## The density of crystals of space group P4/mmm: a targeted search

The question addressed here is which of 11 crystals of space group P4/mmm reaches a density of 7.92 g/cm³, allowing a deviation of 0.40 g/cm³. Candidates were calculated singly with LDA in VASP 6.6.1. The table below lists the mean atomic mass of each candidate, which is already known.

```
candidate  mean atomic mass (u)
TiO                        31.9
AuSb3                     140.6
BAs                        42.9
CuAu                      130.3
ZrAl3N4                    28.5
Ta2CN                      97.0
Ba2YCu3O6                  54.2
CaPb                      123.6
CdPd                      109.4
ZnNi                       62.0
ZrHg                      145.9
```

The selection is guided by earlier results for crystals of space group P4/mmm: in these, a higher mean atomic mass mostly goes with a higher density.

1. Starting with ZnNi, the result is 9.28 g/cm³.
2. The value lies above the target. BAs, whose mean atomic mass is lower at 42.9 u, is therefore calculated next and gives 5.75 g/cm³.
3. Linear estimate from the last two points: target at a mean atomic mass of about 54.6 u. Closest remaining candidate: Ba2YCu3O6, at 54.2 u. Result: 6.43 g/cm³.

No untried candidate has a mean atomic mass in the range from 54.2 u to 62.0 u, which is where the results so far and the guiding rule place the wanted crystal. The search therefore stops here. The nearest value obtained was 9.28 g/cm³, for ZnNi.